Problem: at which thickness of a film with (110) faces does the minimum direct gap of RbH (rock salt) reach 2.756 eV, within 0.010 eV? Calculations with PBEsol in Quantum ESPRESSO 7.5 answer this. The calculations are restricted to the settings 4.2, 8.4, 12.6 and 16.8 Å.

The search begins at 8.4 Å, where the value is 2.618 eV. Too low, direction unknown. Second run at 16.8 Å: 2.493 eV. Moving away from the target. Reversing to 4.2 Å yields 2.762 eV. The tolerance is met, so no further run is needed.